Question: which of 10 crystals that contain tin has a volume per atom of 11.069 Å³, within 0.500 Å³? The volume per atom is calculated with SevenNet-0+D3(BJ) in SevenNet 0.13.0, one candidate at a time. Known mean atomic mass of the candidates:

| candidate | structure | mean atomic mass (u) |
|---|---|---|
| Ti2Si3SnO12 | P1 | 27.26 |
| Si6SnC7 | R3m | 26.52 |
| Ca3SnO | Pm-3m | 50.99 |
| Sn2SeS3 | P3m1 | 68.76 |
| HfSi2GeSn2N8 | Cm | 46.91 |
| CsSnI3 | cubic perovskite | 126.46 |
| SnO2 | P6_222 | 50.24 |
| K8Si3SnO12 | Pm | 29.49 |
| SnSiO4 | R-3m | 35.13 |
| SiGeSn2O8 | I-4 | 38.84 |

Trend for crystals that contain tin from earlier results: higher mean atomic mass, mostly larger volume per atom. The search follows this trend.

The first candidate is SnSiO4. Its volume per atom comes out as 22.333 Å³. Since the result exceeds the target, the search turns to Si6SnC7, whose mean atomic mass is lower, at 26.52 u. Its result is 11.071 Å³. This meets the target within the tolerance, and the search among the crystals ends here.